For Ga3InN4 (P3m1), the density depends on the biaxial strain in the (0001) plane. The aim is to find the setting that gives 6.21 g/cm³ within a tolerance of 0.01 g/cm³, and PBE calculations in Quantum ESPRESSO 7.5 are used for this. Only a limited set of settings is available for the calculations, namely -0.5, 0, +0.5 and +1 %.

The search is begun at 0 %, where 6.16 g/cm³ is found. The next setting is fixed by the observation that stretching a crystal usually lowers its density. As the present value is too low, the run is made at -0.5 %. It gives 6.21 g/cm³. The result agrees with the target within the tolerance, so the search is stopped after two runs.